We searched for the biaxial strain in the (010) plane that brought the volume per atom of PtMo (Pmma) to 14.740 Å³, within 0.020 Å³, using LDA calculations performed with Quantum ESPRESSO. The grid of settings comprised 0, +0.75, +1.5 and +2.25 % only.

The initial setting was 0 %, giving 14.589 Å³.

The run so far had given a value that was too low. The next setting, +0.75 %, was taken on the side indicated because stretching a crystal usually gives it more volume. It yielded 14.745 Å³.

This lay close enough to the target of 14.740 Å³, and the search stopped after two runs.

Interpolation between the runs placed exactly 14.740 Å³ at about +0.726 %.